This section determines the thickness of a film with (100) faces that gives PdSe2 (Pbca) a density of states near the Fermi level of 0.301 states/eV per atom, within 0.010 states/eV per atom, from PBEsol calculations in SIESTA. A preceding relaxation with PBE provides the crystal structures used here. The available settings are limited to 6.3, 9.5, 12.6 and 15.8 Å.

At 15.8 Å, the first calculation yields 0.572 states/eV per atom. Since the first run starts from the edge of the range and gives too high a value, the search can only move one way. The run with 12.6 Å follows and gives 0.484 states/eV per atom. The direction is right but the step too small, so the next run uses 9.5 Å and gives 0.428 states/eV per atom. The last step went the right way but not far enough, so we continue to 6.3 Å. This gives 0.300 states/eV per atom. This satisfies the tolerance, and the search concludes.